Target minimum direct gap of Li2O (antifluorite) via control of pressure

Objective: find the pressure at which the minimum direct gap of Li2O (antifluorite) reaches 8.45 eV within 0.02 eV. Each run is a G0W0@PBEsol calculation in VASP. The crystal structures were relaxed beforehand with r2SCAN. Runs are available only at the following settings: 0, 1.5, 3, 4.5 and 6 GPa.

The first run is made at 4.5 GPa and gives 8.33 eV.

Result too low. To establish the direction, the next run is at 1.5 GPa: 8.09 eV.

Assuming a linear dependence between the last two runs gives 6.0 GPa. The closest setting available, 6 GPa, yields 8.45 eV.

The tolerance is met. No further runs are made.